**Finding the thickness of a film with (100) faces that gives Al3Ga2Sb5 (C2) a set mean nearest-neighbour distance**

We look for the thickness of a film with (100) faces that brings the mean nearest-neighbour distance of Al3Ga2Sb5 (C2) to 2.7694 Å, to within 0.0060 Å, with PET-OMAD-S calculations run in UPET. Calculations are limited to the settings 4.9, 9.7, 14.6 and 19.4 Å.

We start at 19.4 Å and obtain 2.6554 Å. With the starting setting at one end of the range giving too low a value, all remaining candidates lie on one side. Running 14.6 Å gives 2.6603 Å. The change helped but was not enough. At 9.7 Å, further along, the result is 2.6768 Å. The target is still not reached after a step in the right direction, so the next run is at 4.9 Å: 2.7698 Å. The target is met at 4.9 Å, with 2.7698 Å, after four runs in total.